## Adjusting biaxial strain in the (0001) plane to reach a chosen density in ScGa2InO6 (R3)

Target: a density of 6.08 g/cm³ for ScGa2InO6 (R3), within 0.01 g/cm³. To get there, the biaxial strain in the (0001) plane is changed and each run is calculated in VASP with PBEsol. We can set up runs at -1.5, -0.75, 0, +0.75 and +1.5 % and at no other setting.

First run at 0 %: 6.05 g/cm³.

So far the value is too low. Known from physics: stretching a crystal usually lowers its density. Next run uses −0.75 % and gives 6.10 g/cm³.

Between −0.75 % and 0 % the result passes 6.08 g/cm³, yet both miss the tolerance. There is no setting in between. Best available: −0.75 %, giving 6.10 g/cm³. By a straight line between the two, the target would be reached at roughly −0.45 %.